### Finding the biaxial strain in its plane at which GeSnSe4 (single layer) reaches a target mean nearest-neighbour distance

The question addressed here is which biaxial strain in its plane brings the mean nearest-neighbour distance of GeSnSe4 (single layer) to 2.6530 Å, to within 0.0020 Å, and it is answered by a series of PBE calculations with VASP 6.6.1. Within the present set of calculations, the setting can take only the values -2.4, -1.2, 0, +1.2 and +2.4 %, and values in between are not accessible.

The search opens with a run at 0 %, which gives 2.6281 Å. As the current result is too low and stretching a crystal usually moves its atoms apart, the search continues on the side this indicates, with +1.2 %. That run gives 2.6407 Å.

Drawing a straight line through the two most recent results, we estimate that the target is reached near +2.4 %. We therefore run at +2.4 %, the closest available setting, and obtain 2.6536 Å. The run at +2.4 % gives 2.6536 Å, which is within the tolerance, so the search is complete after three runs.